## NbMo2 (P-3m1): the thickness of a film with (10-10) faces that gives a chosen mean nearest-neighbour distance

The mean nearest-neighbour distance of NbMo2 (P-3m1) is to be brought to 2.6591 Å, within 0.0100 Å, by choosing the thickness of a film with (10-10) faces. The calculations use MACE with MACE-MPA-0. Calculations can be done at 3.9, 7.7, 11.6 and 15.5 Å and at no other setting.

The first run, at 15.5 Å, gives 2.6792 Å. A value that is too high at the outermost setting leaves a single direction open. The search therefore continues with 11.6 Å and obtains 2.6522 Å. With this value the target of 2.6591 Å is met, and no further run is needed.